rev-vdW-DF2 calculations in Quantum ESPRESSO 7.5 are used to find the strain along [001] under uniaxial stress at which WMo3Te8 (Imm2) has a band gap of 0.623 eV, to within 0.004 eV. Calculations can be done at 0, +1.2, +2.4 and +3.6 % only.

Initial setting +3.6 % gives 0.592 eV. The first run used a setting at one end of the available range, and its value came out too low. Only settings on one side remain, so the next run uses +1.2 %. It gives 0.647 eV. From a linear estimate, the target lies at about +2.2 %. Running the nearest setting, +2.4 %: 0.621 eV. That is near enough to 0.623 eV, so the search ends after three runs.

Runs, in the order made:

| strain (%) | band gap (eV) |
|---|---|
| 3.6 | 0.592 |
| 1.2 | 0.647 |
| 2.4 | 0.621 |